**Finding the share of Ga replaced by B that gives GaN (zinc blende) a wanted density**

Here we search for the share of Ga replaced by B that gives GaN (zinc blende) a density of 4.577 g/cm³, within 0.100 g/cm³, using PBEsol+D3 in GPAW 26.7.0. Only the settings 0, 25, 50, 75 and 100 % are available for runs.

We start at 0 % and get 5.944 g/cm³. The first result, taken at an end of the range, was too high. That leaves settings on one side only, so we go on with 25 %, which yields 5.739 g/cm³. That step went the right way but not far enough, so we go on to 75 %. It gives 4.558 g/cm³. That is close enough to the target of 4.577 g/cm³, and we are done after three runs. For exactly 4.577 g/cm³, interpolation between the runs gives about 74.2 %.

The following table summarises each run in the order of calculation.

\begin{tabular}{lr}
\hline
share replaced (\%) & density (g/cm³) \\
\hline
0 & 5.944 \\
25 & 5.739 \\
75 & 4.558 \\
\hline
\end{tabular}